Which of 8 crystals that contain oxygen has a Debye temperature of 248.5 K, within 9.0 K? The Debye temperature is calculated for one candidate at a time with vdW-DF3-opt2 in Quantum ESPRESSO. The mean atomic mass of every candidate is already known. The table lists it.

```
candidate,structure,mean atomic mass (u)
Ca2AuBrO2,R-3m,64.84
Y3MgO,Pm-3m,61.40
ZnCuO2,P4/mmm,40.23
CuO,rock salt,39.77
ZnO,rock salt,40.69
La3MgO,Pm-3m,91.41
Zn3CdO4,Pm-3m,46.57
ScAlO3,R3c,23.99
```

Among crystals that contain oxygen, a higher mean atomic mass has in earlier results mostly gone together with a lower Debye temperature. The search draws on this tendency.

For ZnO, the first candidate, the calculation yields 489.9 K. Since the value is too high, the next candidate should have a higher mean atomic mass. For Ca2AuBrO2 (64.84 u), the result is 250.0 K. This lies within the tolerance. This crystal is the one that was sought.